Selecting among crystals of space group P-4m2 by formation energy

This section identifies which of 12 crystals of space group P-4m2 reaches a formation energy of -0.84 eV/atom to within 0.10 eV/atom. Each candidate is calculated in turn with SevenNet-l3i5+D3(BJ) in SevenNet 0.13.0.

Earlier calculations provide the mean nearest-neighbour distance of each candidate, listed as follows.

| candidate | mean nearest-neighbour distance (Å) |
|---|---|
| KNa3Se2 | 2.9899 |
| HfSnO4 | 2.0430 |
| HgIF | 2.5391 |
| NbAlO4 | 1.9134 |
| ZrHfO4 | 2.0781 |
| K3NaTa2Nb2O12 | 2.1366 |
| KNa3Ta2Nb2O12 | 2.1340 |
| LuNbO4 | 2.0916 |
| Zr3HfS8 | 2.5602 |
| Zr3HfSe8 | 2.6924 |
| MgHgI4 | 2.7903 |
| Zr3HfO8 | 2.0862 |

For crystals of space group P-4m2, earlier results indicate that the formation energy is mostly higher where the mean nearest-neighbour distance is larger. This trend guides the search.

We start with KNa3Ta2Nb2O12, which gives -2.57 eV/atom.

Since the result falls short of the target, the next candidate has a larger mean nearest-neighbour distance. This is MgHgI4 (2.7903 Å), which gives -0.91 eV/atom.

With a result matching -0.84 eV/atom, this crystal is the one sought, identified after two runs.